## Search over thickness of a hydrogen-capped film with (010) faces for a target electron affinity in Ge2SnC3 (Imm2)

At which thickness of a hydrogen-capped film with (010) faces does Ge2SnC3 (Imm2) attain an electron affinity of 2.72 eV, within 0.02 eV? The question was addressed by a series of PBEsol calculations in the unnamed plane-wave code. Runs can be carried out at 5, 10, 15 and 20 Å and at no other settings.

The first setting tested was 10 Å, giving 2.44 eV. A value below the target was obtained, and one run alone gives no direction, so 15 Å was tried next, with the result 2.73 eV. This lies within the tolerance, and the search was completed.